### Finding the strain along [0001] under uniaxial stress that gives Cr2CN (P-6m2) a wanted mean nearest-neighbour distance

Question: what strain along [0001] under uniaxial stress gives Cr2CN (P-6m2) a mean nearest-neighbour distance of 2.017 Å, within 0.001 Å? Runs at several settings with PBE in VASP answer it. Possible runs are restricted to the settings -4.5, -3, -1.5 and 0 %.

We start at 0 % and obtain 2.023 Å.

Current value: too high. Because stretching a crystal usually moves its atoms apart, the search moves toward -1.5 %. Result: 2.017 Å.

The result falls within the tolerance. No further runs are needed.